Target: a longitudinal speed of sound of 3.78 km/s within 0.10 km/s, among 13 crystals of space group P4mm. Each candidate was calculated individually with PET-OMat-S using UPET. For each candidate, the mean nearest-neighbour distance is available from earlier calculations and is given in the following table.

```
candidate    mean nearest-neighbour distance (Å)
GaCoAgAu                                    2.61
FeCoNi2Si8                                  2.31
MnFeCoNi                                    2.46
Ta2SeSN2                                    2.33
Ba2Sr2TeSe3                                 3.23
KNaLi2Se2                                   2.81
TiNbCr2N2                                   2.04
MnCo2Ni                                     2.47
CoNi2RuSi8                                  2.34
TiNiRuW                                     2.55
Ba2TiSnO6                                   2.16
MgFeCuMo                                    2.61
Mn2Cu2AsP                                   2.35
```

For crystals of space group P4mm, earlier results indicate that the longitudinal speed of sound tends to be lower when the mean nearest-neighbour distance is larger. This was used to select the next candidate.

The calculation for Ta2SeSN2, taken first, yields 5.27 km/s. This is above the target, so a crystal with a larger mean nearest-neighbour distance was chosen next: MgFeCuMo, whose mean nearest-neighbour distance is 2.61 Å. It gives 5.22 km/s. Since the value exceeds the target, KNaLi2Se2 was taken next because of its larger mean nearest-neighbour distance of 2.81 Å. The result is 3.78 km/s. The result matches the target of 3.78 km/s within the tolerance, so this is the crystal sought.